Adjusting the biaxial strain in the (001) plane to set the mean nearest-neighbour distance of Ni2SiGe (Pmc2_1)

Calculations with PBEsol in SIESTA 5.4.2 were made to find at which biaxial strain in the (001) plane the mean nearest-neighbour distance of Ni2SiGe (Pmc2_1) would come to 2.314 Å, with a tolerance of 0.001 Å. Calculations could be performed at -1.2, 0, +1.2 and +2.4 %, and at these settings alone.

The search began at -1.2 %, where the value came out at 2.304 Å. Because stretching a crystal usually moves its atoms apart, and the value up to this point was too low, +1.2 % was taken as the next setting. It yielded 2.308 Å. Moving further in the same direction, to +2.4 %, gave 2.314 Å, since the last step had not gone far enough. With this value inside the tolerance, the search was complete after three runs.